Here the search is over 8 films that contain tantalum for an ionisation energy of 6.7 eV, allowing 0.1 eV. The calculations are done one at a time with r2SCAN in GPAW. Here is the band gap for each candidate, taken from earlier calculations:

| candidate | crystal structure | film | band gap (eV) |
|---|---|---|---|
| TaC(110) | zinc blende | 6.8 Å | 0.287 |
| TaAsO(010) | P2_1/c | 5.6 Å | 0.303 |
| Ba2TaBiO6(010) | C2/m | 12.2 Å | 2.845 |
| TaAs(100) | I4_1md | 3.5 Å | 0.234 |
| TaSiC2(11-20) | R3m | 6.4 Å | 0.322 |
| TaNbO5(010) | P2_1/m | 3.8 Å | 3.190 |
| Ta2O5(001) | C2/c | 10.7 Å | 3.334 |
| TaVO5(001) | P2_1/m | 12.4 Å | 0.768 |

Earlier results show that, for films that contain tantalum, those with a larger band gap mostly have a higher ionisation energy. The choice of candidates follows this.

For the first calculation I took TaAsO(010). The result is 4.9 eV. That is too low, so the next candidate should have a larger band gap: Ba2TaBiO6(010), with 2.845 eV. It gives 5.3 eV. That falls short, so the next candidate is Ta2O5(001), with a larger band gap of 3.334 eV. Its result is 8.7 eV. Drawing a straight line through the last two points, the target corresponds to a band gap near 3.046 eV. The nearest remaining crystal is TaNbO5(010) (3.190 eV), which gives 7.1 eV. After four runs, the search ends without a match. Going by the results so far and the rule that guided the search, the crystal we want should have a band gap between 2.845 eV and 3.190 eV, but none of the candidates left untried falls in that range. The closest result was that of TaNbO5(010), at 7.1 eV.